## Target formation energy within crystals of three elements

Task: among 12 crystals of three elements, find one with a formation energy of −1.566 eV/atom to within 0.100 eV/atom. Candidates are calculated one after another with PBE in Quantum ESPRESSO 7.5. For guidance, the mean atomic mass of each candidate, already known:

| candidate | mean atomic mass (u) |
|---|---|
| TaAlO4 (Pbcn) | 45 |
| Mg6ZnO7 (R-3m) | 23 |
| Mg5SeS4 (R3m) | 33 |
| Ti6CN5 (Cmmm) | 31 |
| WMo3N2 (Imm2) | 83 |
| ZrMoSi4 (P2) | 50 |
| Si2GeSn (P3m1) | 62 |
| HfSnO4 (P2_1/c) | 60 |
| Sc2In3N5 (R-3m) | 50 |
| Ti4AlC3 (P6_3/mmc) | 32 |
| Ru5Si2Ge (P2/m) | 79 |
| Cu3AgPt (R3m) | 99 |

In earlier results for crystals of three elements, those with a higher mean atomic mass mostly showed a higher formation energy. So we lean on the mean atomic mass when choosing.

Cu3AgPt goes first and gives −0.002 eV/atom.

Since the value exceeds the target, the next candidate is Si2GeSn, whose mean atomic mass is lower at 62 u. Its result is 0.144 eV/atom.

Not what the rule of thumb predicted: Si2GeSn is further off. Mean atomic mass isn't everything here. On to the next. Since the value exceeds the target, the next candidate is Mg6ZnO7, whose mean atomic mass is lower at 23 u. Its result is −2.490 eV/atom.

Drawing a straight line through the two latest points suggests a mean atomic mass near 37 u. So next is Mg5SeS4 (33 u): −1.388 eV/atom.

A straight line through the last two results puts the target at a mean atomic mass of about 31 u. Of those left, Ti6CN5 (31 u) is closest, and it gives −1.620 eV/atom.

That settles it: this is the crystal we were looking for.